The lattice parameter b of Bi4PClO4 (C2/m) should reach 3.839 Å within 0.004 Å. The share of Bi replaced by Sb is varied to find the point. Method: PBE, program: SIESTA. Calculations can be done for 0, 25, 50, 75 and 100 % and for no other settings.

Starting point: 75 %. Result: 3.826 Å.

The value lies below the target. A second run at 100 % should show the direction. It gives 3.789 Å.

The change was in the wrong direction. A run at 50 %, on the other side, gives 3.837 Å.

This lies within the tolerance. The search ends.